For GaIn3O6 (R3), the biaxial strain in the (0001) plane is to be found at which the mean nearest-neighbour distance comes to 2.026 Å, with a tolerance of 0.001 Å. The runs are done with PBEsol in Quantum ESPRESSO. No settings other than -2.4, -1.6, -0.8 and 0 % are accessible for the runs.

The first run is made at -1.6 %, and 2.033 Å is obtained.

Because stretching a crystal usually moves its atoms apart, a value that is too high indicates on which side the next setting should lie. The setting -2.4 % was taken and yielded 2.026 Å.

Since the tolerance is satisfied, the search stops at this point, after two runs.